This section determines the biaxial strain in the (001) plane at which the band gap of GeSnSeS3 (P1) equals 1.935 eV to within 0.004 eV, using optB86b-vdW calculations in VASP 6.6.1. The calculations were performed on structures relaxed beforehand with r2SCAN. Calculations can be carried out only at -1.5, 0, +1.5 and +3 %.

At 0 %, the first calculation yields 1.892 eV. The first result lies below the target, but the direction in which to proceed cannot be inferred from one run. At −1.5 %, the value is 1.849 eV. From a linear estimate based on the last two runs, the target lies at about +1.5 %. The next run is therefore made at +1.5 %, the nearest available setting, and gives 1.926 eV.

The last step was in the correct direction but too small. A further step to +3 % yields 1.936 eV. Since this is within the tolerance, the search terminates here, having required four runs. The setting at which the value would be exactly 1.935 eV is estimated by interpolation as about +2.85 %.

The runs described above are listed below in the order in which they were performed.

| strain (%) | band gap (eV) |
|---|---|
| 0 | 1.892 |
| −1.5 | 1.849 |
| 1.5 | 1.926 |
| 3 | 1.936 |